Which share of Si replaced by Sn brings the lattice parameter a of SiGe (zinc blende) to 5.83 Å, within 0.03 Å? Calculations with LDA in VASP can answer this. The available settings are limited to 0, 25, 50, 75 and 100 %, so the answer has to be taken from among these.

At 100 %, the calculation gives 6.06 Å.

With the first run at the end of the available range giving a value that is too high, all remaining settings lie on one side of it. Of these, 50 % is tried next and gives 5.77 Å.

The target lies between the results at 50 % and 100 %, so the next run was at 75 %, between the two. It gave 5.92 Å.

Between 50 % and 75 %, two adjacent settings, the result passes the target of 5.83 Å, but neither lies within the tolerance. The search therefore concludes without a match. The nearest result is that of 50 %, at 5.77 Å, and a straight line between the two results suggests the target would be reached at approximately 60 %.